### Screening crystals of space group I4_1/amd for a target minimum direct gap

I have 9 crystals of space group I4_1/amd to choose from, and I want one with a minimum direct gap of 6.4 eV within 0.1 eV. I compute the minimum direct gap for one candidate at a time, with PBEsol in Quantum ESPRESSO. I did not relax the structures in this step. They come from an earlier relaxation with PBE. For every candidate I already have the mean atomic mass, given in this table.

```
candidate  mean atomic mass (u)
SnO2                         50
ZrO2                         41
CsReS4                       75
LaNO4                        36
CsReO4                       64
HfO2                         70
SiO2                         20
TiO2                         27
CsReSe4                     106
```

Among crystals of space group I4_1/amd, earlier results show that a higher mean atomic mass mostly goes with a smaller minimum direct gap. I let this guide which candidate to try. I started with TiO2. Its minimum direct gap comes out as 2.4 eV. The value is too low. So the next pick is SiO2, whose mean atomic mass is lower, at 20 u. It gives 6.4 eV. I therefore ended the search here, since this is the crystal I set out to find.